At which biaxial strain in the (001) plane does AlFe (CsCl type) have a volume per atom of 12.35 Å³, within 0.01 Å³? Calculations with revPBE in GPAW provide the answer. Runs exist for -0.8, 0, +0.8 and +1.6 % and for no other settings, so the question has to be answered on this grid.

Our first run is at 0 %. It gives 12.17 Å³.

Our current result is too low. We know from physics that stretching a crystal usually gives it more volume. This points to +0.8 % as the next setting, and the calculation gives 12.26 Å³.

The linear estimate from the last two runs is about +1.60 %. The nearest available setting is +1.6 %, and there the value is 12.35 Å³.

This is within the tolerance of the target, so the search ends here.